Which of 8 crystals of two elements has a Debye temperature of 300.7 K, within 7.0 K? Candidates were calculated one after another with EAM in LAMMPS.

As a starting point, the following table gives the mean nearest-neighbour distance of each candidate from earlier calculations.

| candidate | structure | mean nearest-neighbour distance (Å) |
|---|---|---|
| Cu3Pd | Cu3Au type | 2.6166 |
| Co3Ag | Cu3Au type | 2.6319 |
| FeCo7 | Cmm2 | 2.5007 |
| AlAg3 | Cu3Au type | 2.8784 |
| Co5Pd | R32 | 2.5310 |
| CoNi4 | C2/m | 2.4908 |
| Cu6Au | R-3m | 2.5670 |
| CuAu3 | Cu3Au type | 2.7868 |

Guided by earlier results for crystals of two elements, candidates were chosen on the basis that a larger mean nearest-neighbour distance mostly goes with a lower Debye temperature among them.

The first candidate, CoNi4, gives a Debye temperature of 451.3 K. With the value above the target, we turned to CuAu3, whose mean nearest-neighbour distance is larger at 2.7868 Å, giving 198.6 K. Following the linear estimate of about 2.6672 Å for the mean nearest-neighbour distance, the next candidate was Co3Ag (2.6319 Å), which yields 343.3 K. With the results in hand and the search rule applied, the wanted crystal is expected to have a mean nearest-neighbour distance between 2.6319 Å and 2.7868 Å. Among the candidates not yet tried, none lies in that range, and the search therefore ends here. The closest value was found for Co3Ag, namely 343.3 K.